**Adjustment of thickness of a film with (111) faces toward a set mean nearest-neighbour distance for SrF2 (fluorite)**

This search sought the thickness of a film with (111) faces giving SrF2 (fluorite) a mean nearest-neighbour distance of 2.4967 Å, within 0.0006 Å. All runs used r2SCAN with VASP. Runs were possible only at 6.6, 9.9, 13.2 and 16.6 Å.

The first run, at 16.6 Å, gave 2.4987 Å. The search opened at an extreme setting. The value there exceeded the target, so the next run moved inward to 9.9 Å, which yielded 2.4956 Å. Results at 9.9 Å and 16.6 Å lay above and below the target, so 13.2 Å was chosen next, giving 2.4970 Å. This was close enough to 2.4967 Å to end the search. In total it took three runs.

The table below records every run from this study in the order it was carried out.

```
thickness (Å)  mean nearest-neighbour distance (Å)
16.6                                        2.4987
9.9                                         2.4956
13.2                                        2.4970
```